## Tuning the maximum zone-centre phonon frequency without LO shift of PdTe2 (CdI2 type) by pressure

It is to be determined at which pressure the maximum zone-centre phonon frequency without LO shift of PdTe2 (CdI2 type) reaches 156.73 cm⁻¹, within 0.90 cm⁻¹. This is answered by calculations with MACE-MPA-0 in MACE 0.3.16. The available settings are limited to 0, 1.5, 3 and 6 GPa, and no runs are possible at other values.

At 0 GPa, a value of 153.79 cm⁻¹ is obtained in the first run. Because the first run was placed at the end of the available range and its value was too low, the search is restricted to the settings on one side. The next run uses 1.5 GPa, and 156.78 cm⁻¹ is obtained. The target is thereby met within the tolerance, so no further runs are made.